This section identifies a crystal among 11 crystals that contain niobium whose transverse speed of sound equals 2.11 km/s within 0.10 km/s. Each candidate is calculated in turn with PBE in GPAW. The table below gives the volume per atom of every candidate from earlier calculations.

```
candidate  structure  volume per atom (Å³)
NbAlRu2      Heusler                14.768
TaNbSi2       P4/mmm                17.081
K2NbSbO6       Fm-3m                12.898
Nb2MoB6         R-3m                 9.108
Li3NbS4        P-43m                28.495
TaNbSi          P3m1                17.733
NbC        rock salt                11.224
NbW             Cmmm                16.882
Nb3W           Fm-3m                17.423
Ba2TiNbO6      Fm-3m                13.553
NbCu          P4/mmm                15.067
```

The choice of candidates follows a trend seen in earlier results for crystals that contain niobium. In these, a larger volume per atom usually comes with a lower transverse speed of sound. We start with NbW and obtain a transverse speed of sound of 2.41 km/s. The result lies above the target, which points to TaNbSi with its larger volume per atom of 17.733 Å³. It yields 2.00 km/s. The value falls short of the target. We therefore choose Nb3W, whose volume per atom is smaller at 17.423 Å³, and obtain 2.10 km/s. The value matches the target of 2.11 km/s within the tolerance, so this crystal ends the search after three runs.